Setting the strain normal to the plane of BN (zinc blende) through the biaxial strain in the (111) plane

The question here is at which biaxial strain in the (111) plane the strain normal to the plane of BN (zinc blende) reaches 0.418 %, within 0.040 %. I answered it with GFN1-xTB calculations in tblite 0.8.0. I should say that runs are possible at -2, -1, +1 and +2 % and at nothing in between.

The first run was at +2 %, with a result of −0.405 %. The value so far is too low. Since a crystal that is stretched in a plane usually gets thinner across it, the next setting belongs on the side that corrects this, so I tried +1 %, which gives −0.206 %. Drawing a straight line through the last two results puts the target at roughly −2.1 %. The closest setting I could use was −2 %, and it gave 0.431 %. That meets the target within the tolerance, so there was no need to go further. In all, the search used three runs.

Here are all the runs described above, in the order I made them.

| strain (%) | normal strain (%) |
|---|---|
| 2 | −0.405 |
| 1 | −0.206 |
| −2 | 0.431 |